For CoSi2 (fluorite), the share of Si replaced by Ge is varied until the bulk modulus comes to 161.65 GPa, within 2.00 GPa. The calculations use SOGGA11 in VASP. Calculations are limited to 0, 25, 75 and 100 %.

Starting at 25 % gives 133.85 GPa. This is below the target. One run does not show which way to go, so a second run is made at 100 %. It gives 120.86 GPa. Since the last step increased the distance to the target, the search turns to 0 %. The result is 160.44 GPa. This matches the target within tolerance. Three runs in total.